For MnZnSeS (P3m1), the aim was to find the biaxial strain in the (0001) plane at which the in-plane stress reaches -1.647 GPa, to within 0.200 GPa. The calculations were made with PBE in VASP 6.6.1. The calculations can only be carried out at -1.6, -0.8, +0.8 and +1.6 %, so the answer is limited to these settings.

The first run, at +0.8 %, gave 0.770 GPa.

It is known that more stretching needs more tensile stress. As the value was too high, the next run used -1.6 %, and the result was -1.624 GPa. With this result the target is met within the tolerance, after two runs.